The question is at which share of Ge replaced by C the lattice parameter c of Si5Ge6Sn (Pm) reaches 8.431 Å, to within 0.090 Å. Calculations with UPET at the PET-MAD-S 1.6 level are used to answer it. Calculations are, however, available only at 0, 16.7, 66.7, 83.3 and 100 %, so the answer must be drawn from these settings alone.

A first calculation at 100 % produces 7.760 Å. At the extreme setting tried first, the value came out too low. This leaves only the settings on one side of it, and of these 83.3 % is the next to be tried, yielding 8.164 Å. A straight line through the last two runs reaches the target at about 72 %. The nearest available setting is 66.7 %, which gives 8.610 Å. The search ends without success. Settings 66.7 % and 83.3 % are adjacent and bracket the target of 8.431 Å, yet both results fall outside the tolerance. Of these, 66.7 % comes closest, giving 8.610 Å, and a straight line between the two results would meet the target at roughly 73 %.